**Crystals of four elements selected by effective electron mass**

Among 12 crystals of four elements, one with an effective electron mass of 0.66 mₑ within 0.06 mₑ is sought. Candidates are calculated one after another using PBEsol+U in VASP 6.6.1. A relaxation with PBEsol preceded these calculations and supplied the crystal structures.

The minimum direct gap of every candidate is known from earlier calculations and is given in the following table.

```
candidate   structure  minimum direct gap (eV)
K2LiVS4          Fddd                     1.78
SrCaZr2O6      P4/mmm                     3.57
Zn2Sn2AsP3         C2                     0.74
Mg3Zn2CdO6         Cm                     1.66
ZnCd3SeS3         R3m                     1.11
Sr2ScNbO6      P4/mmm                     2.46
Zn2AlIn3O8       R-3m                     1.72
SrCaTi2O6      P4/mmm                     2.54
Sr2HfTiO6        Pmm2                     3.15
Sr2NbAlO6      P4/mmm                     2.49
MgZn2CdS4        P3m1                     1.76
TiSnPb2O6        P4mm                     2.27
```

Earlier calculations on crystals of four elements indicate that minimum direct gap and effective electron mass mostly rise together: a larger minimum direct gap usually accompanies a larger effective electron mass. The candidates are chosen accordingly.

Calculated first, Sr2NbAlO6 has an effective electron mass of 0.83 mₑ.

This is too high, so a crystal with a smaller minimum direct gap is taken next: TiSnPb2O6, whose minimum direct gap is 2.27 eV. It gives 0.45 mₑ.

Joining the two latest results by a straight line gives a minimum direct gap of roughly 2.39 eV for the target. Among those left, Sr2ScNbO6 (2.46 eV) is nearest, and its result is 0.62 mₑ.

This crystal thus meets the target of 0.66 mₑ within the tolerance and ends the search after three runs.